One candidate at a time, PET-MAD-S 1.6 calculations in UPET give the change in volume per atom of 10 lutetium-doped crystals until one reaches −0.74 %, within 0.05 %. Below, the distance to the site's neighbours of each candidate, taken from earlier calculations.

| candidate | crystal structure | defect | mean distance to neighbours (Å) |
|---|---|---|---|
| MoP | WC type | Lu-doped, cell of 36 atoms | 2.56 |
| ScB2 | P6/mmm | Lu-doped, cell of 54 atoms | 2.55 |
| CdS | zinc blende | Lu-doped, cell of 32 atoms | 2.55 |
| CaMgZn4As4 | P2/m | Lu-doped, cell of 40 atoms | 2.89 |
| YGe3 | Cmcm | Lu-doped, cell of 32 atoms | 3.01 |
| La2Mg17 | R-3m | Lu-doped, cell of 38 atoms | 3.74 |
| Sr2ScBiO6 | R-3 | Lu-doped, cell of 40 atoms | 2.27 |
| LaBC | I4mm | Lu-doped, cell of 24 atoms | 2.72 |
| ThBiSe | P4/nmm | Lu-doped, cell of 24 atoms | 3.22 |
| YB6 | Pm-3m | Lu-doped, cell of 56 atoms | 3.01 |

For lutetium-doped crystals, a larger distance to the site's neighbours has mostly come with a smaller change in volume per atom in earlier results, and the choice uses this. Lu-doped Sr2ScBiO6 comes first, with a change in volume per atom of −0.29 %. Above target, so Lu-doped ScB2 is chosen for its larger distance to the site's neighbours of 2.55 Å. It yields 0.58 %. Against the tendency, Lu-doped ScB2 landed further from the target. Clearly distance to the site's neighbours alone does not decide. To bring the value down, the next candidate has a larger distance to the site's neighbours: Lu-doped YGe3 (3.01 Å). It returns −0.65 %. Too high. A crystal with a larger distance to the site's neighbours comes next: Lu-doped ThBiSe, at 3.22 Å. It gives −0.48 %. Distance to the site's neighbours pointed one way, but the result for Lu-doped ThBiSe went the other. The rule of thumb has limits. To bring the value down, the next candidate has a larger distance to the site's neighbours: Lu-doped La2Mg17 (3.74 Å). It returns −0.71 %. The search ends here, after five runs. This crystal is the one sought.